## Screening of crystals of space group R3 for a chosen value of the minimum direct gap

Among 10 crystals of space group R3, I look for a minimum direct gap of 1.75 eV within 0.10 eV. Each candidate is calculated in turn with PBEsol in Quantum ESPRESSO.

Earlier calculations give the volume per atom for each candidate, as summarised below.

\begin{tabular}{lr}
\hline
candidate & volume per atom (Å³) \\
\hline
NaHgAs3O6 & 18.76 \\
Sc3GaO6 & 11.05 \\
VCd2BO6 & 11.19 \\
Li2ZrWO6 & 10.68 \\
GaIn2BiO6 & 12.58 \\
Mg2GeSnS6 & 19.78 \\
AlGaBi2O6 & 11.47 \\
BaSrScSbO6 & 13.37 \\
LaScAl2O6 & 10.38 \\
Na2ZrMoO6 & 12.11 \\
\hline
\end{tabular}

Among crystals of space group R3, a larger volume per atom has mostly gone with a smaller minimum direct gap in earlier results, and I rely on this to choose among the candidates.

A first calculation for BaSrScSbO6 yields 3.63 eV. The result exceeds the target. I therefore choose NaHgAs3O6, whose volume per atom is larger at 18.76 Å³, and obtain 1.75 eV. This crystal matches the target of 1.75 eV within the tolerance, so it is the one I was looking for. The search took two runs.